The aim is to find which of 12 crystals of two elements has a band gap of 2.82 eV, to within 0.20 eV. The band gap is calculated for one candidate at a time with B3LYP in the unnamed plane-wave code. Before these calculations, the structures had been relaxed using PBE. Each candidate's mean atomic mass is available beforehand and is given in the table.

| candidate | mean atomic mass (u) |
|---|---|
| BAs (zinc blende) | 42.87 |
| OsAs2 (Pnnm) | 113.36 |
| SiO2 (I4_1/amd) | 20.03 |
| SnO2 (P4_2/nmc) | 50.24 |
| TiO2 (P4_2/mnm) | 26.62 |
| HfO2 (P4_2/nmc) | 70.16 |
| SiO2 (P1) | 20.03 |
| AlAs (zinc blende) | 50.95 |
| GeO2 (P4_2/mnm) | 34.88 |
| GaAs (zinc blende) | 72.32 |
| ZrO2 (P4_2/nmc) | 41.07 |
| Na2O (antifluorite) | 20.66 |

The choice is guided by earlier results for crystals of two elements: in these, the band gap is mostly smaller where the mean atomic mass is higher.

Starting with GaAs, the result is 1.12 eV.

Since this lies below the target, the next candidate is AlAs, with a lower mean atomic mass of 50.95 u. It gives 2.79 eV.

This crystal is therefore the one that was looked for, and no further candidates need checking.